## Screening crystals that contain copper for a target value of the formation energy

From 13 crystals that contain copper, a crystal is to be identified whose formation energy is −0.36 eV/atom, within 0.02 eV/atom. The formation energy is obtained one candidate at a time from PBE calculations in VASP. The table below lists the mean nearest-neighbour distance of each candidate, as obtained in earlier calculations.

\begin{tabular}{lrr}
\hline
candidate & structure & mean nearest-neighbour distance (Å) \\
\hline
Mn4FeCo4Ni4Cu3 & I4mm & 2.446 \\
Al4CuRu & P4/mmm & 2.541 \\
CuAuSn2 & Pmma & 2.721 \\
AlCu & P4/mmm & 2.626 \\
MnCu2SnSe2S2 & Fmm2 & 2.381 \\
In2Cu & I4/mmm & 2.873 \\
Zn8Cu5 & I-43m & 2.547 \\
CuAu2Pd3Sn6 & P-3m1 & 2.756 \\
AlCuSe2 & I-42d & 2.434 \\
MnCu3 & P4/mmm & 2.558 \\
Ni3CuBi2 & P-6m2 & 2.668 \\
LiCuAg6O4 & I222 & 2.101 \\
Ta2CuAu & Pmmm & 2.789 \\
\hline
\end{tabular}

Earlier results for crystals that contain copper show that those with a larger mean nearest-neighbour distance mostly have a higher formation energy. This guides the choice of candidates.

1. The first crystal calculated is CuAuSn2, with a result of −0.09 eV/atom.
2. The result lies above the target. The next choice is therefore Al4CuRu, whose mean nearest-neighbour distance of 2.541 Å is smaller. Its result is −0.29 eV/atom.
3. A straight line through the last two results puts the target at a mean nearest-neighbour distance of about 2.478 Å. Of the crystals left, Mn4FeCo4Ni4Cu3 comes nearest, with 2.446 Å. It gives 0.04 eV/atom.
4. The result for Mn4FeCo4Ni4Cu3 moved away from the target, contrary to the rule of thumb. The mean nearest-neighbour distance is therefore not all that determines the result. The search continues. As the value exceeds the target, the next candidate should have a smaller mean nearest-neighbour distance. This is LiCuAg6O4, at 2.101 Å, which gives −0.36 eV/atom.

The result matches the target of −0.36 eV/atom within the tolerance, so this crystal is the one looked for, found after four runs.